Among 10 crystals of space group R3m, we looked for a minimum direct gap of 2.17 eV, within 0.09 eV. The minimum direct gap was computed with HSE06 in VASP for one candidate at a time. The structures used here had been relaxed with PBEsol.

The mean atomic mass of each candidate is known and given in the table.

```
candidate   mean atomic mass (u)
Mg2AsI                     62.61
TiCdP2                     55.56
Al2GaInP4                  45.30
BaSrHf2O6                  67.79
MgZn3CdSe5                 72.77
ZnPbSeS                    95.90
B5As2P3                    29.68
Zn5Te2Se2S                 77.21
Cd5TeS4                    81.79
MgPbTeSe                  109.52
```

We guided the choice by a trend seen in earlier results for crystals of space group R3m. Those with a higher mean atomic mass mostly show a smaller minimum direct gap. The first calculation, for ZnPbSeS, gives 1.24 eV. The value is too low. The next candidate, Cd5TeS4, has a lower mean atomic mass of 81.79 u and gives 0.63 eV. Cd5TeS4 does not follow the rule of thumb, since its result lies further from the target. The mean atomic mass is not the only factor. To raise the result, we chose Mg2AsI, whose mean atomic mass is lower (62.61 u). This gives 1.47 eV. The linear estimate for the mean atomic mass is 46.63 u. Among those left, Al2GaInP4 is closest, at 45.30 u. Its value is 2.22 eV. The result lies within the tolerance. This crystal is the one sought for a target of 2.17 eV, found after four runs.